What we want is the biaxial strain in the (001) plane at which GaCuSe2 (I-42d) has an in-plane stress of -0.96 GPa, give or take 0.10 GPa. To find it, we run LDA calculations in GPAW. Before guessing, remember that the setting can only be -1.5, -0.75, +0.75 and +1.5 %, because those are the runs we are able to do.

We start at -1.5 % and get -1.42 GPa.

We are too low at this point. The physics helps here: more stretching needs more tensile stress. So we move to -0.75 %, and that gives -0.70 GPa. That leaves us with no match. The neighbours -1.5 % and -0.75 % straddle -0.96 GPa without either meeting the tolerance. Closest is -0.75 %, with -0.70 GPa. If we just draw a straight line between their results, it reaches -0.96 GPa around -1.02 %.